This search looks among 12 crystals that contain hafnium for a formation energy of -0.6160 eV/atom within 0.1000 eV/atom. Candidates are taken one by one, and each is calculated with PBE in Quantum ESPRESSO. The mean nearest-neighbour distance of each candidate is known from earlier calculations and is listed in the table below.

| candidate | mean nearest-neighbour distance (Å) |
|---|---|
| Mg4HfN4 (P-43m) | 2.1195 |
| Zr2HfGeO8 (P1) | 1.9633 |
| HfTaNb2MoC5 (Imm2) | 2.2236 |
| CaHfAl2O6 (P4/mmm) | 1.9830 |
| ZrHfTi2O8 (Pm) | 2.0008 |
| Zr3HfO8 (P2) | 2.0505 |
| HfTaC2 (P2/m) | 2.2614 |
| Hf3SnO8 (I-42m) | 2.0445 |
| HfTaSi (Fmmm) | 2.6684 |
| Hf3TiO8 (I-42m) | 1.9830 |
| CaZrHfPbO6 (F-43m) | 2.2394 |
| HfPd2 (I4/mmm) | 2.8058 |

Earlier results for crystals that contain hafnium show that those with a larger mean nearest-neighbour distance mostly have a higher formation energy, and we use this to guide the choice.

The search begins with Hf3SnO8, for which the formation energy is -2.9780 eV/atom. The result is too low. Going to a larger mean nearest-neighbour distance leads us to HfTaSi (mean nearest-neighbour distance 2.6684 Å), with a result of -0.6437 eV/atom. This matches the target of -0.6160 eV/atom within the tolerance, so this crystal is the one we were looking for, found after two runs.